Calculations with PBEsol in VASP are used to find the pressure that gives Ba2CuTeSe6 (I4/m) a lattice parameter a of 6.6761 Å, with a tolerance of 0.0030 Å. Runs are available at 0, 0.5, 1 and 1.5 GPa and at no intermediate or further settings.

The run at 0 GPa is the first and gives 6.6860 Å. It is known that pressure usually shortens the lattice parameters. With the current value too high, this points to 0.5 GPa as the next setting. The run gave 6.6707 Å. The target of 6.6761 Å lies between the results for 0 GPa and 0.5 GPa, which are neighbouring settings, but neither result is within the tolerance. The closest is 0.5 GPa, with 6.6707 Å. A straight line between the two results reaches the target at about 0.32 GPa.